# Candidates among crystals of space group P2/m for a specified transverse speed of sound

Question: which of 10 crystals of space group P2/m reaches a transverse speed of sound of 4.5 km/s, within 0.1 km/s? I compute candidates one by one using PET-OMat-S+D3(BJ) in UPET.

I start from the mean nearest-neighbour distances of the candidates, which earlier calculations provide:

| candidate | mean nearest-neighbour distance (Å) |
|---|---|
| YSc2InN4 | 2.2774 |
| Y2ScAlN4 | 2.2437 |
| K8SnPbI12 | 3.3451 |
| YScAlInN4 | 2.1947 |
| ScAlIn2N4 | 2.1826 |
| Sc7InN8 | 2.2312 |
| CaYScTe2Se2 | 2.7937 |
| Al2PBrCl2 | 2.2615 |
| MgAlSe2I | 2.5950 |
| Sc3AlIn2N6 | 2.1971 |

Earlier results for crystals of space group P2/m show that those with a larger mean nearest-neighbour distance mostly have a lower transverse speed of sound. I use this to guide the choice.

1. My first run is for Sc7InN8. The transverse speed of sound is 5.4 km/s.
2. Too high. I pick MgAlSe2I, with a larger mean nearest-neighbour distance of 2.5950 Å, and get 2.0 km/s.
3. The linear estimate from the last two runs is a mean nearest-neighbour distance near 2.3275 Å. The closest remaining candidate is YSc2InN4, at 2.2774 Å. It gives 4.5 km/s.

It matches the target of 4.5 km/s, and I stop after three runs.